Finding the strain along [0001] under uniaxial stress that gives SiSn2C (P3m1) a chosen Fermi velocity

Using PBEsol in VASP, we look for the strain along [0001] under uniaxial stress that brings the Fermi velocity of SiSn2C (P3m1) to 3.75 ×10⁵ m/s, within 0.05 ×10⁵ m/s. Keep in mind that the settings are fixed in advance. Only -1.2, 0, +1.2 and +2.4 % can be used.

The search begins with a run at 0 %, which gives 3.89 ×10⁵ m/s.

That is too high. To find out which way to move, a second run at +2.4 % is needed. It gives 4.38 ×10⁵ m/s.

If we draw a straight line through the last two results, it meets the target at roughly -0.7 %. We use the closest setting, -1.2 %, and obtain 3.63 ×10⁵ m/s.

The target 3.75 ×10⁵ m/s lies between the results for -1.2 % and 0 %, which are neighbouring settings, but neither result is within the tolerance. The closest is -1.2 %, with 3.63 ×10⁵ m/s. A straight line between the two results reaches the target at about -0.6 %.